Adjusting the biaxial strain in the (0001) plane to reach a required strain normal to the plane of GaPO4 (P3_121)

The aim is to find the biaxial strain in the (0001) plane that brings the strain normal to the plane of GaPO4 (P3_121) to -0.67 %, with a tolerance of 0.10 %. Runs were done with CHGNet 0.3.0 in the chgnet package. The available settings are limited to -2, -1, +1 and +2 %.

The first run, at -1 %, gives 0.26 %. The value so far is too high. Since a crystal that is stretched in a plane usually gets thinner across it, the next run uses +2 %, which gives -1.20 %.

From a straight line through the two most recent results, the target should be met near +0.9 %. The run was made at +1 %, the nearest possible setting, giving -0.70 %. The target of -0.67 % is thus met within tolerance, and the search stops here.